Target: a minimum direct gap of 4.987 eV for ZrTi2GeO8 (P2), with a tolerance of 0.008 eV. We vary the strain along [010] under uniaxial stress and calculate each case with GLLB-SC in GPAW 26.7.0. The atoms sit where a prior PBE relaxation put them. The settings we can actually compute are -1.5, 0, +1.5 and +3 %, and no others.

Starting from +1.5 %, we obtain 4.886 eV. Too low, and with a single point the direction is unclear. A second run at +3 % gives 4.819 eV. That step went the wrong way, so we try 0 %, on the other side. It gives 4.943 eV. Drawing a line through the last two points puts the target near -1.1 %. We take -1.5 %, the closest option, and get 4.989 eV. That is within the tolerance, so the search stops here.